A target density of states near the Fermi level among crystals that contain ruthenium

The aim here is to find, among 10 crystals that contain ruthenium, one with a density of states near the Fermi level of 1.05 states/eV per atom to within 0.03 states/eV per atom. Each candidate is calculated in turn using WC in FLEUR MaX-R8.1. The structures used here come from a prior relaxation with PBEsol. Below we list the mean atomic mass, which is already available for all candidates.

```
candidate   structure  mean atomic mass (u)
PdRuSi4          R-3m                 53.30
CoNiRu2Ge4       R-3m                 76.29
SrRu2As2       I4/mmm                 87.92
HfNiRuSi2       I-4m2                 78.88
Ti2RuMo        P4/mmm                 73.19
CoRuSi4          R-3m                 45.39
ZnRu2Si        P4/mmm                 73.90
YRu3Pb2        P6/mmm                134.42
RuW              Pmma                142.45
TiAgRu2        P4/mmm                 89.47
```

For crystals that contain ruthenium, a higher mean atomic mass has mostly gone along with a higher density of states near the Fermi level in earlier results. That trend guides which candidate to try.

1. The first candidate is PdRuSi4, with a density of states near the Fermi level of 0.35 states/eV per atom.
2. With the result below the target, we try YRu3Pb2, whose mean atomic mass of 134.42 u is higher. Its result is 1.07 states/eV per atom.

This crystal fits the target of 1.05 states/eV per atom, which ends the search.